We want the biaxial strain in the (001) plane that brings the strain normal to the plane of Pt4Si3Ge (Cmc2_1) to -0.51 %, allowing 0.10 % either way. Calculations with PBEsol in GPAW settle this. The settings we can compute are limited to -1, -0.5, +0.5 and +1 %.

The starting point is -1 %, with a result of 1.07 %.

The value so far is too high. Since a crystal that is stretched in a plane usually gets thinner across it, the next setting to try is +0.5 %, which gave -0.48 %.

The run at +0.5 % gives -0.48 %, which meets the target. The search took two runs.